We look for the biaxial strain in the (0001) plane at which Al2AsP (P3m1) has a strain normal to the plane of −1.1 %. A deviation of up to 0.3 % is accepted. Each run is a CHGNet 0.3.0 calculation with the chgnet package. Only the settings -2, -1, +1 and +2 % are available for runs.

At −1 %, the first calculation gives 1.1 %. The search stands at a value that is too high. It is known that a crystal that is stretched in a plane usually gets thinner across it. Following that, the next setting is +1 %. It gives −1.3 %. This matches −1.1 % within the tolerance. No further runs are needed.